This entry identifies which of 9 crystals of space group R3 has an effective electron mass of 1.4 mₑ, within 0.1 mₑ. It calculates the effective electron mass for one candidate at a time with PBE+D3(BJ) in VASP 6.6.1. Earlier calculations give the band gap of each candidate, as the following table lists.

<table>
<tr><th>candidate</th><th>band gap (eV)</th></tr>
<tr><td>ZrZnI6</td><td>1.38</td></tr>
<tr><td>ScBN2</td><td>0.60</td></tr>
<tr><td>SnPbCl6</td><td>2.61</td></tr>
<tr><td>SnPbBr6</td><td>1.58</td></tr>
<tr><td>AlIn3O6</td><td>1.68</td></tr>
<tr><td>HfCdCl6</td><td>3.67</td></tr>
<tr><td>GaIn3S6</td><td>0.43</td></tr>
<tr><td>SnPbI6</td><td>0.64</td></tr>
<tr><td>HfCdBr6</td><td>2.81</td></tr>
</table>

Among crystals of space group R3, a larger band gap mostly goes with a larger effective electron mass, according to earlier results. The search uses this to choose candidates.

The first result, for ZrZnI6, is 0.6 mₑ. That is too low, so the next candidate has a larger band gap: HfCdBr6, with a band gap of 2.81 eV. It gives 1.0 mₑ. The result falls short of the target. The search moves to a larger band gap and takes HfCdCl6 (3.67 eV), which gives 1.4 mₑ. This crystal meets the target of 1.4 mₑ, so no further candidate follows.